Here we search for the biaxial strain in the (0001) plane at which the strain normal to the plane of TiNbAl2Ru4 (R-3m) equals -0.4 % to within 0.1 %, using PET-OMat-S in UPET 0.3.1. The workflow supports runs at -1, -0.5, +0.5 and +1 % and at no other settings.

We start at -0.5 %, which gives 0.4 %.

So far the result is too high. We know that a crystal that is stretched in a plane usually gets thinner across it, and that points the search toward +0.5 %. The run with +0.5 % gave -0.4 %.

We have our answer: +0.5 %, with a result of -0.4 %. That took two runs.